### Finding the shear strain between [010] and [100] at which PtGe2 (Pnnm) reaches a set mean nearest-neighbour distance

At which shear strain between [010] and [100] does the mean nearest-neighbour distance of PtGe2 (Pnnm) reach 2.5281 Å, within 0.0005 Å? We answer this with PBE calculations in GPAW 26.7.0. The settings available for the runs are 0, +1.5, +3 and +4.5 %, and no others.

The first run, at +4.5 %, gives 2.5227 Å. The value from the first run, made at the extreme setting, is too low. With only one direction left, we take +1.5 % next. The result is 2.5317 Å. A straight line through the last two runs reaches the target at about +2.7 %. The nearest available setting is +3 %, which gives 2.5284 Å. That result is close enough to the target of 2.5281 Å, and we stop after three runs.